For Hf3CN2 (P2_1/m), I need the biaxial strain in the (001) plane that brings the in-plane stress to 5.0 GPa, within 1.0 GPa. The runs use PBEsol in VASP 6.6.1. Only -2, -1, +1 and +2 % can be computed, so I stay with those.

At −2 % the result is −11.3 GPa.

I need to correct a value that is too low. Given that more stretching needs more tensile stress, the setting to try is +1 %. It yields 5.4 GPa. That meets the target of 5.0 GPa, and I end the search.